# Tuning the minimum direct gap of Ge (diamond) by changing the thickness of a hydrogen-capped film with (001) faces

Using PBEsol in VASP, we will search for the thickness of a hydrogen-capped film with (001) faces at which the minimum direct gap of Ge (diamond) comes to 1.42 eV, allowing a deviation of 0.04 eV. Before you choose, check which settings are available. The calculations exist only for 5.7, 7.1, 8.5 and 10 Å.

Starting at 5.7 Å, the result is 1.79 eV. The first run already used a setting at the end of the range, and its value came out too high. That leaves only the settings on one side of it, so the next run uses 7.1 Å. It gives 1.44 eV. This result is close enough to the target of 1.42 eV, and the search stops here after two runs.